**Searching crystals of space group Cm for one with the wanted maximum zone-centre phonon frequency without LO shift**

The question was which of these 12 crystals of space group Cm reaches a maximum zone-centre phonon frequency without LO shift of 673 cm⁻¹, give or take 10 cm⁻¹. I worked through them one by one with PET-OMat-S in UPET. From earlier calculations, the volume per atom of each candidate is already known:

```
candidate     volume per atom (Å³)
Pt4Si3Ge                    15.697
Ga2In2AsP3                  24.253
AlGaIn2Sb3As                31.414
AlGa4InP6                   21.749
Ga2In2SbP3                  25.729
Fe3CoNiPd                   12.154
Li3Fe3Se4                   19.750
Si7Ge5                      21.671
Ti3VO8                      12.212
AlGa6Sb7                    30.046
Ga2In2BiP3                  26.370
ZrTi6C2N5                   10.213
```

Earlier results for crystals of space group Cm show that those with a larger volume per atom mostly have a lower maximum zone-centre phonon frequency without LO shift, so I used that to guide my choice.

The first candidate was AlGaIn2Sb3As. Its maximum zone-centre phonon frequency without LO shift is 310 cm⁻¹. As the last result was too low, the search moved to a smaller volume per atom and took Pt4Si3Ge (15.697 Å³), giving 395 cm⁻¹. Too low. Next I took ZrTi6C2N5, whose volume per atom is smaller (10.213 Å³), and got 669 cm⁻¹. So this one fits, and I did not need to look further.